Finding the pressure that gives KTi2BiO6 (Fm-3m) a target mean nearest-neighbour distance

The question is which pressure brings the mean nearest-neighbour distance of KTi2BiO6 (Fm-3m) to 2.101 Å within 0.002 Å. I calculate this with SevenNet-0 in SevenNet. I could only run the calculations at 0, 2, 4, 6 and 8 GPa.

I start at 0 GPa, which gives 2.124 Å. The value so far is too high. Since pressure usually brings the atoms closer together, I moved to 4 GPa, which gave 2.108 Å. A straight line through the last two runs reaches the target at about 5.8 GPa. The nearest available setting is 6 GPa, which gives 2.101 Å. This falls within the tolerance, so I ended the search.